Goal: among 8 crystals that contain arsenic, one with a mean nearest-neighbour distance of 2.08 Å, within 0.02 Å. Candidates run one by one with PBE in VASP. The candidates, with mean atomic mass as already known:

| candidate | mean atomic mass (u) |
|---|---|
| In4SbAs2P (Pmm2) | 95.23 |
| Al4Ga3As7 (R3m) | 60.11 |
| Rb6AsP (P-6m2) | 77.34 |
| Li2Cu4BiAsO8 (P4mm) | 42.50 |
| Ga6AsP4N (P1) | 52.60 |
| Ga4SbAs3 (I-42m) | 78.18 |
| Ga7InAs7P (Cm) | 72.39 |
| Al4BiSb2As (I-42m) | 79.42 |

For crystals that contain arsenic, earlier results link a higher mean atomic mass mostly to a larger mean nearest-neighbour distance, which guides the next choice.

1. Beginning with Al4BiSb2As, the result is 2.60 Å.
2. To bring the result down, Al4Ga3As7 was tried, having a lower mean atomic mass of 60.11 u. It gives 2.48 Å.
3. The result is too high, so Li2Cu4BiAsO8 follows, its mean atomic mass lower at 42.50 u. Result 1.97 Å.
4. The last two results, joined by a straight line, reach the target at a mean atomic mass of approximately 46.30 u. The next candidate is therefore Ga6AsP4N (52.60 u), giving 2.22 Å.

The search stops here. Judging by the results so far and the rule that guided the search, the wanted crystal has a mean atomic mass between 42.50 u and 52.60 u. None of the candidates not yet tried is in that range. The closest so far is Li2Cu4BiAsO8, with 1.97 Å.